# A search for a target density of BaTiSO2 (Pmm2) by adjusting the biaxial strain in the (010) plane

Using PBEsol in VASP, we search for the biaxial strain in the (010) plane that gives BaTiSO2 (Pmm2) a density of 4.818 g/cm³, within 0.010 g/cm³. At settings other than -2.4, -1.6, -0.8 and 0 %, no runs could be done.

The first run, at 0 %, gives 4.759 g/cm³.

Up to this point the value was too low. It is known that stretching a crystal usually lowers its density, so the search moved to -0.8 % and obtained 4.823 g/cm³.

This meets the target within the tolerance, which ended the search.